Calculations with PET-OMat-S+D3(BJ) in UPET 0.3.1 were used to locate the biaxial strain in the (001) plane at which the volume per atom of Al3CuP2Se2 (P-4m2) came to 20.91 Å³, within 0.03 Å³. Only the settings -1, 0, +1 and +2 % were available for the calculations.

We started at 0 % and obtained 20.72 Å³. Because stretching a crystal usually gives it more volume and the last result was too low, the search proceeded to +2 %. This run gave 21.05 Å³. A linear estimate based on the last two runs gave about +1.2 %, and the next calculation was made at the nearest setting, +1 %. It gave 20.89 Å³. The target of 20.91 Å³ was thus met within the tolerance, and no further runs were made.